## The transverse speed of sound of elemental crystals: selecting a candidate with a desired value

Among 10 elemental crystals, a crystal is sought with a transverse speed of sound of 12.240 km/s, within a tolerance of 0.040 km/s. The transverse speed of sound of each candidate is calculated in turn with PBE+D3(BJ), using VASP. The volume per atom of each candidate is known from earlier calculations and is listed below.

| candidate | structure | volume per atom (Å³) |
|---|---|---|
| C | diamond | 5.631 |
| Se | P3_121 | 24.442 |
| S | P3_121 | 23.836 |
| As | Pm-3m | 19.518 |
| Te | P3_121 | 32.029 |
| Te | P3_221 | 32.055 |
| S | Pm-3m | 16.468 |
| Cu | fcc | 11.358 |
| Ge | diamond | 23.416 |
| Sb | bcc | 25.830 |

The choice is guided by a trend in earlier results for elemental crystals: those with a larger volume per atom mostly show a lower transverse speed of sound.

Sb is calculated first and gives 1.901 km/s. This result is too low, so a crystal with a smaller volume per atom is taken next: Cu, with a volume per atom of 11.358 Å³. It gives 2.578 km/s. To raise the result, the search moves to a smaller volume per atom, selecting C (5.631 Å³). The value obtained is 12.214 km/s. This identifies the crystal sought, and the search concludes after three runs.